The question here is at which biaxial strain in the (001) plane the mean nearest-neighbour distance of ZnCdSe2 (Cm) reaches 2.5277 Å, within 0.0008 Å, and calculations with PET-OMat-S in UPET are used to answer it. The calculations, however, can be carried out only at the settings -2.4, -1.6, -0.8 and 0 %, and the answer must therefore be sought among these values.

The search opens with a run at -0.8 %, which gives 2.5337 Å. It is known that stretching a crystal usually moves its atoms apart. With the current value too high, this fixes the side on which the search must continue, and the run with -1.6 % returned 2.5281 Å. This meets the target 2.5277 Å within the tolerance, which concludes the search after two runs.